Finding the pressure that gives CrFeB8 (C2/m) a chosen lattice parameter b

The target is a lattice parameter b of 2.9067 Å for CrFeB8 (C2/m), within 0.0020 Å, and the variable to adjust is the pressure. Each run was a calculation with PET-OMat-S in UPET. In practice, runs were possible at the following settings and no others: 0, 2, 4 and 8 GPa.

The first run, at 0 GPa, gives 2.9174 Å. It is known that pressure usually shortens the lattice parameters. As the result up to this point was too high, this pointed towards 4 GPa, which gave 2.8982 Å.

A linear estimate based on the last two runs gives about 2.2 GPa. The nearest available setting is 2 GPa, and there the result is 2.9077 Å. The result is within the tolerance of the target, so the search finished after three runs.